Which shear strain between [11-20] and [1-100] gives AlGaIn2O6 (R3) a minimum direct gap of 2.25 eV, within 0.01 eV? Each run is a PBEsol calculation in Quantum ESPRESSO. Runs are limited to 0, +1.5, +3 and +4.5 %.

Starting at 0 %, the result is 2.28 eV. The first run used a setting at one end of the available range, and its value came out too high. Only settings on one side remain, so the next run uses +3 %. It gives 2.23 eV. From a linear estimate, the target lies at about +1.8 %. Running the nearest setting, +1.5 %: 2.25 eV. That is near enough to 2.25 eV, so the search ends after three runs.